Task: determine the pressure for which the volume per atom of BN (Fmm2) equals 8.4 Å³ to within 0.1 Å³, using GFN1-xTB calculations in tblite 0.8.0. We may carry out runs at 0, 1, 2 and 4 GPa and at no intermediate or additional settings.

We start at 0 GPa and obtain 9.3 Å³.

So far the result is too high, and pressure lowers the volume per atom. This points to 2 GPa, where we obtain 8.4 Å³. The result agrees with the target of 8.4 Å³ within the tolerance, so no further runs are needed.